Calculations with r2SCAN+D3(BJ)-ATM in the unnamed code are used to find the biaxial strain in the (0001) plane at which the density of SiC (P3m1) comes to 3.28 g/cm³, within 0.01 g/cm³. Calculations can be carried out only at the following settings: -0.5, 0, +0.5 and +1 %.

A first run was made at 0 %, giving 3.25 g/cm³.
It is known that stretching a crystal usually lowers its density. As the current value is too low, −0.5 % is chosen for the next run, and a value of 3.28 g/cm³ is obtained.
The result lies within the tolerance of the target, and no further runs are made. In total, two runs were required.